**Determination of the strain along [0001] under uniaxial stress giving a set mean nearest-neighbour distance for GaN (wurtzite)**

Target: a mean nearest-neighbour distance of 1.9433 Å within 0.0010 Å for GaN (wurtzite). Variable: strain along [0001] under uniaxial stress. Calculations: Stillinger-Weber, LAMMPS. Runs can be made only at -1.6, -0.8, 0, +0.8 and +1.6 %.

First result, at -1.6 %, is 1.9386 Å. Result so far: too low. Known relation: stretching a crystal usually moves its atoms apart. Next setting accordingly: 0 %. Value: 1.9538 Å.

A straight line through the last two runs reaches the target at about -1.11 %. The nearest available setting is -0.8 %, which gives 1.9461 Å. No setting meets the target. The neighbouring settings -1.6 % and -0.8 % give results on either side of 1.9433 Å, but neither lies within the tolerance. The closer is -0.8 %, with 1.9461 Å. Linear interpolation between the two results reaches the target at about -1.10 %.